**Finding the biaxial strain in the (0001) plane that gives HgTe (P3_221) a chosen minimum direct gap**

Goal: a minimum direct gap of 0.436 eV for HgTe (P3_221), within 0.007 eV, by choosing the biaxial strain in the (0001) plane. Method: PBE, run in FLEUR MaX-R8.1. Structure relaxation was done separately, with PBEsol. Runs are available only at 0, +0.75, +1.5 and +2.25 %.

The first run, at 0 %, gives 0.584 eV. The first run used an extreme setting. Its value is too high. Only settings on one side remain. The next run uses +1.5 %. It gives 0.483 eV. By a linear estimate, the target lies at about +2.20 %. The nearest setting available is +2.25 %, which yields 0.436 eV. The target was 0.436 eV. This result lies within the tolerance, so we stop after three runs.